Search among 16 crystals that contain sodium for a transverse speed of sound of 2.30 km/s, within 0.09 km/s. Each candidate is calculated separately with PET-MAD-S 1.6, using UPET 0.3.1.

From earlier calculations, the mean nearest-neighbour distance of every candidate is known. The values are:

| candidate | structure | mean nearest-neighbour distance (Å) |
|---|---|---|
| NaAuSe | P6_3/mmc | 2.79 |
| Na2AgSb | Cmcm | 2.94 |
| Na2Be2SbAs | P-6m2 | 2.60 |
| NaSbTeSe | R3m | 2.99 |
| Cs2NaYCl6 | Fm-3m | 2.88 |
| NaAsF4 | Cmmm | 2.07 |
| Na9Sb2P | Immm | 3.03 |
| KNaAu4 | P6_3mc | 2.96 |
| Cs2Na2PBr | P4mm | 3.16 |
| Na2LiAs3S6 | P2/m | 2.52 |
| NaAgICl | P4/mmm | 2.94 |
| Na2TiMoO6 | P4/mmm | 2.02 |
| NaLi2Si | I4/mmm | 2.81 |
| Na4Br3F | Pm-3m | 2.87 |
| Na2AgAs | Cmcm | 2.78 |
| Na3SI | Pm-3m | 2.86 |

Among crystals that contain sodium, a larger mean nearest-neighbour distance has mostly gone with a lower transverse speed of sound in earlier results. The search uses this as a guide. First candidate: Na2LiAs3S6, with 3.21 km/s. Since the value exceeds the target, we move to a larger mean nearest-neighbour distance and take NaLi2Si, whose mean nearest-neighbour distance is 2.81 Å. The result is 3.78 km/s. The result for NaLi2Si moved away from the target, against the rule of thumb. The mean nearest-neighbour distance is therefore not all that counts. The search continues. To lower the result, Cs2Na2PBr is taken next, with a larger mean nearest-neighbour distance of 3.16 Å. It gives 1.64 km/s. Fitting a straight line to the last two results gives a mean nearest-neighbour distance of roughly 3.05 Å. Of those left, Na9Sb2P (3.03 Å) is nearest, and its value is 2.36 km/s. This crystal meets the target 2.30 km/s within the tolerance, so it is the one sought. The search ends after four runs.